At which biaxial strain in the (0001) plane does the maximum zone-centre phonon frequency without LO shift of GaInSb2 (P3m1) come to 210.99 cm⁻¹, within 0.50 cm⁻¹? This was answered with PBEsol calculations in VASP. Runs were possible only at -2, -1, 0, +1 and +2 %.

At -1 %, the first run gave 207.34 cm⁻¹. One run below the target left the direction open, so the next was made at 0 %. It gave 205.07 cm⁻¹. A straight line through the two latest runs gave about -2.6 % for the target, so the next run was at -2 %, the closest available. It gave 211.09 cm⁻¹. As this lay within the tolerance, the search stopped here, having used three runs.

Below is the full sequence of runs, given in the order they were performed.

```json
[
  {"strain (%)": -1, "max. phonon at Γ, no LO shift (cm⁻¹)": 207.34},
  {"strain (%)": 0, "max. phonon at Γ, no LO shift (cm⁻¹)": 205.07},
  {"strain (%)": -2, "max. phonon at Γ, no LO shift (cm⁻¹)": 211.09}
]
```